This memo records a search for the thickness of a film with (001) faces at which BaO2 (I4/mmm) reaches a minimum direct gap of 4.6 eV, give or take 0.1 eV. All runs use HSE06@PBE in GPAW. The crystal structures were relaxed beforehand with r2SCAN. I can run the calculation at 3.4, 6.9, 10.3 and 13.7 Å and at no other setting.

The first run, at 13.7 Å, gives 4.0 eV.
I began at one end of the available settings. The value was too low, so the only settings left to try were on one side, and I continued with 6.9 Å. It gave 4.2 eV.
Since the change went the right way but fell short, the next setting is 3.4 Å, further along. Result: 4.6 eV.
3.4 Å meets the target with 4.6 eV, so the search ends after three runs.